# Finding the right strain along [110] under uniaxial stress for the mean nearest-neighbour distance of AlCo (CsCl type)

You wanted to know what strain along [110] under uniaxial stress brings the mean nearest-neighbour distance of AlCo (CsCl type) to 2.4417 Å, give or take 0.0004 Å. I ran PBEsol calculations in the unnamed plane-wave code to find out. Bear in mind that the only settings available for runs are 0, +0.75, +1.5 and +2.25 %.

The first run, at 0 %, gave 2.4444 Å. The first run used a setting at one end of the range, and its result was too high. That leaves only the settings on one side, so I tried +1.5 % next, which gave 2.4385 Å. Drawing a straight line through the last two results gives about +0.69 % for the target. The closest setting I could use was +0.75 %, and there the result was 2.4414 Å. That falls within the tolerance, so no further runs were needed.

I've listed every run below in the order it was carried out.

| strain (%) | mean nearest-neighbour distance (Å) |
|---|---|
| 0 | 2.4444 |
| 1.5 | 2.4385 |
| 0.75 | 2.4414 |